# Search among crystals that contain aluminium for a target minimum direct gap

Among 10 crystals that contain aluminium, a minimum direct gap of 2.54 eV (tolerance 0.10 eV) is sought. Each candidate is calculated in turn with PBEsol using SIESTA. From earlier calculations, the mean nearest-neighbour distance values are as follows.

| candidate | mean nearest-neighbour distance (Å) |
|---|---|
| ZnAl2O4 (spinel) | 1.9260 |
| Ba2TaAlO6 (Fm-3m) | 2.1448 |
| Al3In2N5 (R3m) | 1.9396 |
| BaTiAl2O6 (P4/mmm) | 1.9852 |
| AlGa2As3 (I-4m2) | 2.4659 |
| ScAl2InN4 (Pm) | 1.9523 |
| Al3Ga2Sb4As (Imm2) | 2.6182 |
| YAlO3 (I4/mcm) | 1.9656 |
| LiAlSn2O6 (R3) | 1.9774 |
| AlIn2N3 (P6_3mc) | 2.0297 |

The choice follows a trend seen in earlier results for crystals that contain aluminium: where the mean nearest-neighbour distance is larger, the minimum direct gap is mostly smaller.

1. Starting with YAlO3 gives a minimum direct gap of 3.62 eV.
2. Since the value is above the target, a candidate with a larger mean nearest-neighbour distance follows: Ba2TaAlO6, at 2.1448 Å. Result: 3.56 eV.
3. The value is above the target, so AlGa2As3 comes next. Its mean nearest-neighbour distance, 2.4659 Å, is larger, and its result is 0.86 eV.

The search ended without a match. The wanted crystal should have a mean nearest-neighbour distance between 2.1448 Å and 2.4659 Å. None of the untried candidates lies in this interval. Closest: Ba2TaAlO6, with 3.56 eV.